My goal was to find, among 11 crystals that contain zinc, one whose formation energy comes to -1.7128 eV/atom within 0.0900 eV/atom. I ran MACE-MPA-0 calculations in MACE 0.3.16 for one candidate at a time.

The table below lists the mean nearest-neighbour distance of each candidate, which I took from earlier calculations.

<table>
<tr><th>candidate</th><th>structure</th><th>mean nearest-neighbour distance (Å)</th></tr>
<tr><td>ZnPb2S3</td><td>P3m1</td><td>2.582</td></tr>
<tr><td>Mg7Zn</td><td>P-6m2</td><td>3.096</td></tr>
<tr><td>Zn2SeO</td><td>P3m1</td><td>2.154</td></tr>
<tr><td>ZnHg3S4</td><td>P-43m</td><td>2.461</td></tr>
<tr><td>Mg2Zn2HgO5</td><td>R3m</td><td>2.018</td></tr>
<tr><td>CaZnO2</td><td>P-6m2</td><td>2.180</td></tr>
<tr><td>CaZnO2</td><td>P3m1</td><td>2.063</td></tr>
<tr><td>TiZnAg2O4</td><td>P-3m1</td><td>2.053</td></tr>
<tr><td>Zn3SiSe</td><td>P3m1</td><td>2.467</td></tr>
<tr><td>ZnCo</td><td>WC type</td><td>2.586</td></tr>
<tr><td>Na2ZnO2</td><td>Ibam</td><td>2.134</td></tr>
</table>

For crystals that contain zinc, previous results suggest that a larger mean nearest-neighbour distance tends to mean a higher formation energy, and I picked candidates accordingly.

1. The first candidate was TiZnAg2O4. Its formation energy is -1.4297 eV/atom.
2. The result exceeded the target, and a candidate with a smaller mean nearest-neighbour distance was chosen, Mg2Zn2HgO5 at 2.018 Å. This gave -1.7670 eV/atom.

So this one fits, and I did not need to look further.